Screening of crystals that contain fluorine for a target band gap

I wanted to find out which of 12 crystals that contain fluorine had a band gap of 2.8 eV, within 0.2 eV. The candidates were calculated one at a time with MS2 in GPAW. All crystals had first been relaxed with PBE, and these structures were then used for the calculations.

The table below gives the mean atomic mass of every candidate, which was known before the search.

| candidate | structure | mean atomic mass (u) |
|---|---|---|
| RbKCa2F6 | Fm-3m | 31.9 |
| Pb2ClOF | Cmme | 97.0 |
| RbKZn2F6 | Fm-3m | 36.9 |
| KTlF4 | I4/mcm | 53.2 |
| KMgF3 | cubic perovskite | 24.1 |
| Ba2ClOF | Cmme | 69.0 |
| KTlSnF6 | P3m1 | 52.9 |
| Cs2GeF6 | Fm-3m | 50.3 |
| RbKMg2F6 | Fm-3m | 28.7 |
| MgZnF4 | P-42_1m | 27.6 |
| CsTlSnF6 | P3m1 | 63.3 |
| GaF3 | R-3c | 31.7 |

Since earlier results for crystals that contain fluorine mostly paired a higher mean atomic mass with a smaller band gap, this was used to decide which candidate to try.

The first candidate was Ba2ClOF, with a calculated band gap of 3.5 eV.

To bring the value down, a candidate with a higher mean atomic mass was needed. The choice was Pb2ClOF, at 97.0 u, and its result was 2.6 eV.

This identified the crystal that had been sought, so no more candidates were checked.